Screening crystals that contain gallium by bulk modulus

Among 10 crystals that contain gallium, we look for one with a bulk modulus of 58.1 GPa within 4.0 GPa. SevenNet-0 calculations in SevenNet handle one candidate after the other.

Earlier calculations supply these values of the volume per atom for the candidates:

| candidate | structure | volume per atom (Å³) |
|---|---|---|
| TaGaO4 | Cmc2_1 | 12.983 |
| GaInAsP | Pmn2_1 | 24.791 |
| GaIn2Sb3 | Imm2 | 34.322 |
| Sc2GaInO6 | P-6m2 | 12.395 |
| YAlGa2O6 | Cm | 11.965 |
| AlGaIn2S6 | P-6m2 | 21.564 |
| Ti2GaFeCo2 | Cmcm | 12.998 |
| Ga7Sb2P5 | R3m | 22.917 |
| Al3GaIn4N8 | Pm | 13.363 |
| La2GaPt2As | Imm2 | 23.110 |

In earlier results, crystals that contain gallium whose volume per atom is larger mostly show a bulk modulus that is lower. The choice of candidates relies on this.

The first candidate is YAlGa2O6, with a bulk modulus of 137.5 GPa. To bring the value down, the next candidate is GaInAsP, with a larger volume per atom of 24.791 Å³. It gives 56.5 GPa. The result falls within the tolerance of the target, so this crystal is the one sought, found after two runs.